**Target volume per atom for Pt (fcc): a search over share of Pt replaced by Ni**

Using r2SCAN+rVV10 in the unnamed plane-wave code, I look for the share of Pt replaced by Ni at which Pt (fcc) reaches a volume per atom of 11.06 Å³, within 0.30 Å³. I can run calculations only at the following settings: 0, 50, 75 and 100 %.

The first run, at 0 %, gives 15.11 Å³. My first run used the setting at one end of the range, and its result came out too high. That leaves only settings on one side, so I ran 50 % next, which gives 12.96 Å³.

A linear estimate from the two latest runs gives about 94 %. The closest setting I can use is 100 %. It gives 10.41 Å³. Runs at 50 % and 100 % enclose the target, so I go to 75 %. It gives 11.75 Å³. The search ends without a match. Results for 75 % and 100 %, adjacent settings, fall on either side of 11.06 Å³, and both are outside the tolerance. 100 % comes closest at 10.41 Å³. Interpolating linearly between them, I estimate the target setting at about 88 %.